## Among crystals that contain titanium, a crystal with the wanted elastic constant C33

Among 8 crystals that contain titanium, the aim is to find a crystal with an elastic constant C33 of 49.2 GPa, within 10.0 GPa. The calculations use PET-OMAD-S in UPET and treat one candidate at a time.

Earlier calculations give the following formation energy for each of the candidates.

| candidate | structure | formation energy (eV/atom) |
|---|---|---|
| TiCdBi2 | R3m | 0.2186 |
| TiAlGa | I4_1md | -0.4770 |
| TiIr3 | I4/mmm | -0.5995 |
| TiWSeS | P3m1 | -0.6579 |
| Ti2Ir | I4/mcm | -0.5634 |
| TiTa2Al | P4/mmm | -0.0548 |
| Ba2ZrTiTe6 | P-3m1 | -1.1283 |
| Ti2NbCN2 | P3m1 | -1.4713 |

Since earlier results for crystals that contain titanium show that those with a higher formation energy mostly have a lower elastic constant C33, the formation energy of each candidate offered a guide to where its elastic constant C33 would lie.

1. Starting with Ti2NbCN2, the calculation gives 443.1 GPa.
2. This is too high, so a crystal with a higher formation energy is next: TiTa2Al, whose formation energy is -0.0548 eV/atom. It gives 218.8 GPa.
3. With the value too high, a candidate with a higher formation energy follows. TiCdBi2, whose formation energy is 0.2186 eV/atom, gives 50.3 GPa.

This is the crystal sought, since its result meets the target of 49.2 GPa.